# Screening crystals that contain silver for a wanted maximum zone-centre phonon frequency without LO shift

The aim is to find which of 14 crystals that contain silver has a maximum zone-centre phonon frequency without LO shift of 198 cm⁻¹, within 10 cm⁻¹. The maximum zone-centre phonon frequency without LO shift is calculated for one candidate at a time with PET-OMAD-S in UPET.

The following table gives the known mean atomic mass of each candidate.

```
candidate	structure	mean atomic mass (u)
SrAg2Ge2	I4/mmm	89.7
Ag6BiPS6	R3	77.1
Zr4AgAu	P4/mmm	111.6
MgCuAg	Imma	65.2
In3AgAu2	R3m	141.0
CuAgSn	I4/mmm	96.7
SrAgAs	P4_2/mmc	90.1
Ag3Au	Cu3Au type	130.1
InAg5SnSb	Pmm2	111.8
AgAs	NiAs type	91.4
CdAg3	Cu3Au type	109.0
Cd3Ag3AsP2	P-6	88.6
Al2CuAg	Heusler	56.3
SrAg2Si2	I4/mmm	71.9
```

The next candidate was chosen using a trend from earlier results for crystals that contain silver: a higher mean atomic mass mostly goes with a lower maximum zone-centre phonon frequency without LO shift. For the first candidate, SrAg2Si2, the result is 410 cm⁻¹. Too high, so a crystal with a higher mean atomic mass is tried: Ag3Au, at 130.1 u, which gives 169 cm⁻¹. Since the value is too low, the next candidate is InAg5SnSb, with a lower mean atomic mass of 111.8 u. Its result is 144 cm⁻¹. InAg5SnSb moves the result away from the target instead of closer, so other factors besides the mean atomic mass matter. The search goes on. Since the value is too low, the next candidate is CuAgSn, with a lower mean atomic mass of 96.7 u. Its result is 182 cm⁻¹. A straight line through the last two results puts the target at a mean atomic mass of about 90.3 u. Of the remaining candidates, SrAgAs comes nearest (90.1 u), and it gives 315 cm⁻¹. The last two results give a linear estimate of about 95.9 u for the mean atomic mass. Among the candidates left, AgAs is closest with 91.4 u, and its result is 190 cm⁻¹. This crystal meets the target within the tolerance, which ended the search after six runs.